# The strain along [010] under uniaxial stress needed for a given volume per atom of La3Sc (Imm2)

This section finds the strain along [010] under uniaxial stress at which the volume per atom of La3Sc (Imm2) comes to 36.31 Å³, within 0.04 Å³, using calculations with BLYP in SIESTA. Calculations are available only at -2.4, -1.2, 0, +1.2 and +2.4 %.

The search begins at -1.2 %, which gives 35.91 Å³.

The value found up to this point is too low. Stretching a crystal usually gives it more volume, so the search moves to +1.2 %, where the result is 36.32 Å³.

This meets the target of 36.31 Å³ within the tolerance, which ends the search.

Between the runs, a value of exactly 36.31 Å³ would lie at roughly +1.14 %.